We look for the pressure that brings the density of LiScF4 (R-3m) to 3.30 g/cm³. A deviation of 0.02 g/cm³ is allowed. The method is PBE, in Quantum ESPRESSO. The choice of setting is limited to 0, 2.5, 5 and 7.5 GPa.

At 0 GPa, the first run gives 3.08 g/cm³. At this point the value is too low. The next setting follows from a known fact: pressure raises the density. So we take 5 GPa. This gives 3.31 g/cm³. This meets the target 3.30 g/cm³. No further runs are needed. By interpolation, the exact value of 3.30 g/cm³ lies at about 4.78 GPa.